We search 11 crystals that contain calcium for a crystal whose maximum zone-centre phonon frequency without LO shift is 161.6 cm⁻¹ to within 10.0 cm⁻¹. Each candidate is calculated separately with SevenNet-l3i5, using SevenNet. From earlier calculations we already know the bulk modulus of every candidate, as the following table shows.

```
candidate      structure  bulk modulus (GPa)
SrCaZr2O6           Pmm2               116.9
K2CaF4            I4/mmm                36.4
Ca6Ti2ZnCoO12        R32               110.0
CaGaO             P4/nmm                79.0
Ca3In2            P4/mbm                30.3
CaZn3O4            P-43m               109.2
BaCa2F6            P-3m1                68.2
Ca5Te4O           I4/mmm                34.1
SrCa3O4             R-3m                96.5
Na4CaCS            P-6m2                33.2
CaPd2AsP            P4mm                99.1
```

We can use a trend from earlier results for crystals that contain calcium: those with a higher bulk modulus mostly show a higher maximum zone-centre phonon frequency without LO shift.

The search begins with CaPd2AsP, for which the maximum zone-centre phonon frequency without LO shift is 328.8 cm⁻¹.

Since the result is above the target, the next candidate should have a lower bulk modulus. We choose BaCa2F6 (68.2 GPa), which gives 366.4 cm⁻¹.

Contrary to the rule of thumb, BaCa2F6 takes us away from the target. More than the bulk modulus is at play, so the search continues. Since the result is above the target, the next candidate should have a lower bulk modulus. We choose Na4CaCS (33.2 GPa), which gives 310.1 cm⁻¹.

The result lies above the target, so we pick Ca3In2, whose bulk modulus of 30.3 GPa is lower. Its result is 156.9 cm⁻¹.

With this result inside the tolerance, the search stops here, after four runs.